It is to be determined at which strain along [001] under uniaxial stress a uniaxial stress of -7.507 GPa ± 0.700 GPa is obtained for Sc4AlInN6 (C2/m). PBE calculations are run in VASP for this. Runs can be performed at the following settings only: -2, -1, +1 and +2 %.

At +2 %, a value of 6.508 GPa is found in the first run.

It is known that more stretching needs more tensile stress. With the current value too high, the search was therefore moved to -1 %, which gave -3.600 GPa.

From a straight line through the last two results, the target is expected near -2.2 %. The run is made at -2 % and gives -7.396 GPa.

This result is accepted, as it falls within the tolerance of the target. The search required three runs.